Here we look for a strain along [1-100] under uniaxial stress that brings the density of Mg2GaNi3 (R-3m) to 5.919 g/cm³. The tolerance is 0.007 g/cm³. The runs use PBEsol in VASP. Pick from 0, +1.5, +3 and +4.5 %. Those are the only settings we can run.

Our first setting is 0 %. It gives 6.060 g/cm³.
The last value was too high. Since stretching a crystal usually lowers its density, the right move is toward +1.5 %. The result there is 6.012 g/cm³.
From the last two runs, a linear estimate puts the target at about +4.4 %. We take +4.5 %, the closest available. It gives 5.915 g/cm³.
That falls within the tolerance. We are done after three runs.